### Tuning the lattice parameter b of HfSi2GeO8 (Imm2) by pressure

The target is a lattice parameter b of 6.292 Å for HfSi2GeO8 (Imm2), with a tolerance of 0.009 Å. The setting varied is pressure, and each point is calculated with PBEsol in GPAW. Only 0, 5, 10 and 20 GPa can be used as settings for the runs.

At 0 GPa, the first calculation yields 6.395 Å.

Because pressure usually shortens the lattice parameters, a value that is too high points to 10 GPa as the next setting. That run gives 6.294 Å.

This meets the target within the tolerance, which ends the search.